Which of 12 crystals that contain aluminium has a minimum direct gap of 2.047 eV, within 0.100 eV? The minimum direct gap is calculated for one candidate at a time, with vdW-DF in SIESTA.

Earlier calculations give the mean nearest-neighbour distance of each candidate. The table lists them.

| candidate | mean nearest-neighbour distance (Å) |
|---|---|
| NbAlO4 (P-4m2) | 1.924 |
| ScAlO3 (cubic perovskite) | 1.991 |
| Al2O3 (R3m) | 1.896 |
| AlCuO2 (P6_3/mmc) | 1.925 |
| LaAlO3 (cubic perovskite) | 2.085 |
| Sc3AlInN5 (Cm) | 2.196 |
| AlBN2 (P3m1) | 1.664 |
| Al2O3 (C2/m) | 1.814 |
| GaAlN2 (P-4m2) | 1.940 |
| AlB5N6 (Amm2) | 1.490 |
| AlGaIn2P4 (Fmm2) | 2.470 |
| AlBN2 (P-3m1) | 1.673 |

The choice is guided by earlier results. In crystals that contain aluminium, a larger mean nearest-neighbour distance mostly comes with a smaller minimum direct gap. The first candidate is AlB5N6. Its minimum direct gap comes out at 3.242 eV. The value is above the target. Next is AlBN2 (P-3m1), with a larger mean nearest-neighbour distance of 1.673 Å. It gives 2.084 eV. Close enough. This is the crystal with a result near 2.047 eV, and no more candidates are needed.